Finding a crystal with the wanted maximum atomic spin moment among crystals of space group P4/mmm that contain platinum

Which of 16 crystals of space group P4/mmm that contain platinum has a maximum atomic spin moment of 1.790 μB, within 0.070 μB? We calculate the maximum atomic spin moment one candidate at a time with PBE in VASP. Previous calculations supply the density of states near the Fermi level for all candidates. We list them here.

```
candidate   DOS within 0.2 eV of the Fermi level (states/eV per atom)
Mn4Ni5Pt                                                          0.8
Fe2Ni5Pt3                                                         1.1
Fe3Pt2                                                            0.7
FePtIr6                                                           1.2
Fe3Ni2Pt                                                          0.7
Fe4CoNi2Pt                                                        1.1
Fe5Co3Pt2                                                         0.8
CoPt                                                              1.1
CoNi6Pt                                                           1.5
Co2NiPt                                                           1.0
Fe2PdPt                                                           0.7
Co2Pt3Rh                                                          1.4
GaFe6Pt                                                           0.9
Sr2FePtO6                                                         0.5
NiAgPt2                                                           1.0
MnFePt2                                                           0.7
```

Among crystals of space group P4/mmm that contain platinum, a higher density of states near the Fermi level mostly goes with a smaller maximum atomic spin moment, according to earlier results. This guides which candidate we try. The first candidate is Mn4Ni5Pt, and its maximum atomic spin moment comes out as 3.531 μB. This is too high, so we move to a crystal with a higher density of states near the Fermi level: CoNi6Pt, with 1.5 states/eV per atom. It gives 1.826 μB. This is the crystal we look for, and no further candidates are needed.